**Locating a specified work function among films with (110) faces**

Target: a work function of 4.68 eV, within 0.07 eV, among 10 films with (110) faces. Each candidate is calculated with r2SCAN in GPAW, one after the other. Values of the mean nearest-neighbour distance, known from earlier calculations, are available for every candidate:

\begin{tabular}{lrrr}
\hline
candidate & crystal structure & film & mean nearest-neighbour distance (Å) \\
\hline
CdAg(110) & CsCl type & 11.7 Å & 2.8861 \\
TaVRu2(110) & P4/mmm & 8.3 Å & 2.5712 \\
GaFe(110) & CsCl type & 10.2 Å & 2.5512 \\
TaAsP(110) & C2/m & 12.3 Å & 2.5376 \\
TaP(110) & I4\_1md & 7.1 Å & 2.4553 \\
Li(110) & bcc & 7.3 Å & 2.9294 \\
Ta(110) & bcc & 13.9 Å & 2.8090 \\
CdO(110) & rock salt & 6.6 Å & 2.2470 \\
FeSi(110) & CsCl type & 9.7 Å & 2.3442 \\
NaBi(110) & P4/mmm & 19.2 Å & 3.2877 \\
\hline
\end{tabular}

Among films with (110) faces, a larger mean nearest-neighbour distance mostly goes with a smaller work function, according to earlier results. This guides the choice of candidates.

The first candidate is NaBi(110), with a work function of 3.09 eV.

Since the value is below the target, a crystal with a smaller mean nearest-neighbour distance is chosen next. This is TaVRu2(110), at 2.5712 Å, and it gives 4.75 eV.

This crystal is the one that was looked for, and the search ends after two runs.